The task is to find the strain along [100] under uniaxial stress at which La2I3Cl3 (Amm2) has a volume per atom of 32.464 Å³. A deviation of 0.030 Å³ is allowed. Each run uses optB88-vdW in CP2K. The calculations can be done only at -1.5, -0.75, 0, +0.75 and +1.5 %.

At 0 %, the first run gives 32.592 Å³. So far the result is too high. Since stretching a crystal usually gives it more volume, we move to −1.5 %. The result is 32.323 Å³.

Draw a straight line through the last two results. It meets the target near −0.71 %. The closest setting we can use is −0.75 %, which gives 32.455 Å³. The result agrees with 32.464 Å³ within the tolerance. The search ends after three runs.